Here is how I found the share of Al replaced by Zn at which Al (hcp) has a density of states near the Fermi level of 0.34 states/eV per atom, to within 0.01 states/eV per atom. All runs were done with PBEsol in GPAW. Runs are possible only at 0, 25, 50, 75 and 100 %, so that is the set of settings to choose from.

My starting point was 50 %, and the result there was 0.36 states/eV per atom.
Since the result was too high and one point alone gives no direction, I added a run at 75 %, which came out at 0.31 states/eV per atom.
The search ended without a match. The target of 0.34 states/eV per atom lies between the results for the neighbouring settings 50 % and 75 %, but neither comes within the tolerance. 50 % is the closer one, giving 0.36 states/eV per atom. Interpolating linearly between the two, the target would be reached at about 60 %.